My goal was to find, among 11 crystals that contain tin, one whose maximum zone-centre phonon frequency without LO shift comes to 485.8 cm⁻¹ within 20.0 cm⁻¹. I ran PET-MAD-S 1.6 calculations in UPET for one candidate at a time. From earlier calculations, the volume per atom of each candidate is already known:

```
candidate	structure	volume per atom (Å³)
Cs6ZnSnS6	Cm	36.69
TiSnS4	Imma	21.83
Si3Sn4C	P3m1	24.71
Ga3Pt2Sn	R3m	18.70
Ge2Sn4Te3Se3	P2/m	28.21
Ba3HfSn2O9	P-3m1	14.26
HgSnN2	R3m	16.34
Si2GeSn2	R3m	26.46
Ge2Sn2Se3S	R-3m	24.16
Si6GeSn3	R3m	24.54
Au2SnSe3	Imm2	26.95
```

The choice was guided by earlier results on crystals that contain tin: those with a larger volume per atom mostly have a lower maximum zone-centre phonon frequency without LO shift.

For Si3Sn4C, my first calculation, I got 582.8 cm⁻¹. That was too high. I tried Ge2Sn4Te3Se3 next, with a volume per atom of 28.21 Å³, which is larger, and found 157.3 cm⁻¹. Joining the last two results with a straight line, I expected the target at a volume per atom of roughly 25.51 Å³. So I took Si2GeSn2 (26.46 Å³) and got 379.3 cm⁻¹. I've now made three runs in total and found no crystal that fits. Given the rule I followed in choosing candidates, the results point to a volume per atom somewhere from 24.71 Å³ to 26.46 Å³, yet no remaining candidate sits in that interval. Si3Sn4C came nearest, with 582.8 cm⁻¹.